## Screening crystals that contain mercury for a target density

Among 9 crystals that contain mercury, we look for a density of 6.052 g/cm³, to within 0.050 g/cm³, running r2SCAN in the unnamed code for one candidate after another. Already known for every candidate is its mean atomic mass, given here.

```
candidate           mean atomic mass (u)
ZnHgS2 (P3m1)                       82.5
Cu2HgSnS4 (Pmn2_1)                  71.8
CdHgAsBr (R3m)                     117.0
Na4HgAs2 (R-3m)                     63.2
CaHgSO (P6_3mc)                     72.2
Zn3HgTe2Se2 (P3m1)                 101.2
LaHg (CsCl type)                   169.8
MgIn4HgS8 (F-43m)                   67.2
CaHgH3 (R3c)                        48.7
```

The choice is guided by earlier results for crystals that contain mercury: where the mean atomic mass is higher, the density is mostly higher too.

First up: LaHg, with a density of 9.494 g/cm³.

Since the result exceeds the target, ZnHgS2 follows, with a lower mean atomic mass of 82.5 u, and yields 6.060 g/cm³.

The search ends here, after two runs: this crystal meets the target, 6.052 g/cm³.